One at a time, 12 crystals that contain selenium are calculated with SevenNet-l3i5 in SevenNet 0.13.0 until one gives a mean nearest-neighbour distance of 2.87 Å within 0.02 Å. Known values of mean atomic mass for all candidates are given in the following table.

| candidate | structure | mean atomic mass (u) |
|---|---|---|
| CdPbSe2 | R3m | 119 |
| Ag2SeO4 | Fddd | 51 |
| SrCaSn2Se6 | Fm-3m | 84 |
| GeBi2Te2Se2 | Imm2 | 129 |
| Zn5Cd2SeS6 | R3m | 59 |
| MgZn7Se8 | Pm | 70 |
| BaPt2Se3 | P4_12_12 | 127 |
| ZnHg5Te3Se3 | Cm | 141 |
| Mg2Zn5SeS6 | R3m | 46 |
| AlInHgTe2Se2 | C2 | 108 |
| Sn6Se5S | P2/m | 95 |
| Cd3Te2Se | P-3m1 | 112 |

Guided by earlier results for crystals that contain selenium, in which a higher mean atomic mass mostly accompanies a larger mean nearest-neighbour distance, the search picks candidates accordingly. For Cd3Te2Se, the first candidate, the calculated mean nearest-neighbour distance is 2.98 Å. Next is Sn6Se5S, whose mean atomic mass of 95 u is lower. Its result is 2.99 Å. For Sn6Se5S, the value departs from the target despite the guidance from mean atomic mass. Other factors evidently matter, and the search goes on. Since the value is too high, MgZn7Se8 is tried next, having a lower mean atomic mass of 70 u. It yields 2.49 Å. A straight line through the last two results puts the target at a mean atomic mass of about 89 u. Closest among those left is SrCaSn2Se6 (84 u), which gives 2.86 Å. The result matches the target of 2.87 Å, so this crystal is the one sought.